## Which of the crystals that contain hafnium has the volume per atom we want

Here is how I searched the 11 crystals that contain hafnium for one with a volume per atom of 11.27 Å³, to within 0.20 Å³. Each volume per atom was calculated separately with PBE in VASP 6.6.1.

The table below lists the mean atomic mass of each candidate, which was already known.

\begin{tabular}{lrr}
\hline
candidate & structure & mean atomic mass (u) \\
\hline
HfSi4GeC6 & P3m1 & 36.3 \\
ZrHf2Ti3H6 & Pm & 49.8 \\
BaSrZrHfO6 & P2/m & 59.1 \\
Hf2WCN2 & P3m1 & 96.8 \\
HfTaGa4 & Pmmm & 106.4 \\
BaHfS3 & I4/mcm & 82.4 \\
MgHfN2 & I-42d & 57.7 \\
HfCoB & Pmma & 82.7 \\
Sr3Zr2HfO9 & P-3m1 & 51.2 \\
Sr3Hf2O7 & I4/mmm & 61.0 \\
Hf9Ni5Ge8 & Immm & 112.8 \\
\hline
\end{tabular}

Since earlier results for crystals that contain hafnium show that a higher mean atomic mass mostly comes with a larger volume per atom, I let this guide the choice. For HfTaGa4, the first one I calculated, the result was 17.33 Å³. That is too high, so next I took a crystal with a lower mean atomic mass: Sr3Hf2O7, whose mean atomic mass is 61.0 u. It gave 14.95 Å³. To bring the value down, the next candidate needed a lower mean atomic mass, so I took ZrHf2Ti3H6 (49.8 u), which gave 11.40 Å³. This is therefore the crystal the search was meant to find, reached after three runs.